Among 10 crystals that contain nitrogen, we look for a crystal whose minimum direct gap equals 0.8 eV within 0.1 eV. Each candidate is calculated in turn with vdW-DF2 in SIESTA. The following table gives the mean atomic mass of each candidate, available before the search.

| candidate | mean atomic mass (u) |
|---|---|
| NaCNO (R3m) | 16 |
| Si3N4 (P6_3/m) | 20 |
| Ca2NCl (R-3m) | 32 |
| YN (rock salt) | 51 |
| B2PN (P-6m2) | 17 |
| Sc2AlN3 (Immm) | 26 |
| GaAlN2 (P3m1) | 31 |
| Sc3Al2N5 (I4/mmm) | 26 |
| MgCN2 (R-3m) | 16 |
| ScAlN2 (P3m1) | 25 |

The choice follows a trend from earlier results for crystals that contain nitrogen: those with a higher mean atomic mass mostly show a smaller minimum direct gap.

1. We start with Si3N4, whose minimum direct gap comes out at 4.4 eV.
2. Being above the target, this points to a crystal with a higher mean atomic mass, and YN, at 51 u, yields 0.8 eV.

This crystal therefore matches the target of 0.8 eV, and the search stops after two runs.